This report covers a search among 12 crystals of space group P3m1 for a longitudinal speed of sound of 3.367 km/s within 0.100 km/s. Each candidate is calculated separately with Stillinger-Weber in LAMMPS.

The table below gives the mean atomic mass of every candidate, known in advance.

| candidate | mean atomic mass (u) |
|---|---|
| Cd2TeS | 96 |
| Zn5Cd3S8 | 58 |
| Zn3Hg3TeS5 | 90 |
| Hg2TeS | 140 |
| Hg4TeSe3 | 146 |
| HgCdSe2 | 118 |
| ZnCd7Se8 | 93 |
| ZnCdTe2 | 108 |
| Zn2TeS | 73 |
| Zn3HgS4 | 66 |
| Cd3HgTe2SeS | 113 |
| Zn2HgTeS2 | 87 |

In earlier results for crystals of space group P3m1, mean atomic masses and longitudinal speeds of sound mostly moved in opposite directions: a higher mean atomic mass, a lower longitudinal speed of sound. This trend guides the selection here.

Zn5Cd3S8 is calculated first and gives 5.389 km/s.

Above target. The next candidate, HgCdSe2, has a higher mean atomic mass of 118 u and returns 3.492 km/s.

The value exceeds the target. Next is Hg2TeS, which has a higher mean atomic mass (140 u). Result: 2.994 km/s.

Result of three runs: the target of 3.367 km/s was not reached. According to the data collected and the rule used to choose candidates, the wanted crystal should have its mean atomic mass between 118 u and 140 u. No untried candidate lies in that interval. The nearest value was 3.492 km/s, for HgCdSe2.